# Which of the films with (0001) faces that contain titanium has the work function we are after?

The search is for one of 9 films with (0001) faces that contain titanium with a work function of 4.51 eV, give or take 0.03 eV. Each candidate is calculated in turn with PBEsol in GPAW. Earlier calculations already give the mean nearest-neighbour distance of each candidate, as listed below.

\begin{tabular}{lrrr}
\hline
candidate & crystal structure & film & mean nearest-neighbour distance (Å) \\
\hline
Ti11Ta2(0001) & – & 12 Å, Ta at the surface & 2.62 \\
TiAg(0001) & – & 9 Å, Ag at the surface & 2.78 \\
Ti3Cu2(0001) & – & 12 Å, Cu at the surface & 2.63 \\
Ti3Al(0001) & P6\_3/mmc & 4.6 Å & 2.64 \\
Ti(0001) & hcp & 13.7 Å & 2.75 \\
Ti3In(0001) & P6\_3/mmc & 4.7 Å & 2.70 \\
TiNb(0001) & – & 9 Å, Nb at the surface & 2.88 \\
HfTi3(0001) & P6\_3/mmc & 9.3 Å & 2.76 \\
ZrTi3(0001) & P6\_3/mmc & 7.0 Å & 2.82 \\
\hline
\end{tabular}

The choice is guided by a pattern seen earlier in films with (0001) faces that contain titanium. Those whose mean nearest-neighbour distance is larger mostly have a larger work function.

Our first calculation, for Ti3Al(0001), gives 4.27 eV. The result is below the target, so we turn to a crystal with a larger mean nearest-neighbour distance, namely Ti3In(0001) (2.70 Å), which gives 4.34 eV. The linear estimate from the last two results is a mean nearest-neighbour distance of about 2.85 Å. That makes TiNb(0001), with 2.88 Å, the nearest remaining match, and it gives 4.94 eV. The last two results, joined by a straight line, reach the target at a mean nearest-neighbour distance of about 2.75 Å. Among the remaining crystals, Ti(0001) is nearest with 2.75 Å, giving 4.51 eV. That matches the target of 4.51 eV, so this crystal is the one the search was after.